# Control of volume per atom in SrCd4Ir (Pmma) by biaxial strain in the (001) plane

This study identifies, by calculation, the biaxial strain in the (001) plane required for the volume per atom of SrCd4Ir (Pmma) to equal 23.92 Å³ within 0.05 Å³. All runs use PBEsol as implemented in CP2K 2026.2. The settings considered here are limited to -1.5, 0, +1.5 and +3 %.

At 0 %, the first run returns 23.23 Å³. The present value is too low. Because stretching a crystal usually gives it more volume, the appropriate next setting is +3 %, and this yields 23.93 Å³. This value meets the target within the tolerance, and no further calculations are required.